**Finding the biaxial strain in the (001) plane that gives Ca2Mg2ScHfGe4 (Amm2) a set strain normal to the plane**

This section looks at the strain normal to the plane of Ca2Mg2ScHfGe4 (Amm2). We look for the biaxial strain in the (001) plane where it equals 0.9 %, within 0.1 %. All runs use PET-MAD-S 1.6 in UPET. Only the following settings are possible for the runs: -1.6, -0.8, +0.8 and +1.6 %.

We begin with a run at +0.8 %. It gives −0.5 %.

It is known that a crystal that is stretched in a plane usually gets thinner across it. The current value is too low, so the next setting was −0.8 %. This run gave 0.4 %.

A linear estimate from the last two runs gives about −1.69 %. The closest setting we have is −1.6 %. The run there gives 0.8 %.

This is within the tolerance, and the search is finished.